# Tuning the lattice parameter a of CdTe (zinc blende) by share of Cd replaced by Zn

I look for the share of Cd replaced by Zn that gives CdTe (zinc blende) a lattice parameter a of 6.48 Å, within 0.02 Å. Method: Stillinger-Weber, run in LAMMPS 22 Jul 2025. The available settings are 0, 25, 50, 75 and 100 %, and nothing in between.

At 25 % the result is 6.38 Å.
Too low. One run does not show which way to go, so I try 0 %. It gives 6.48 Å.
That meets the target of 6.48 Å, and I end the search.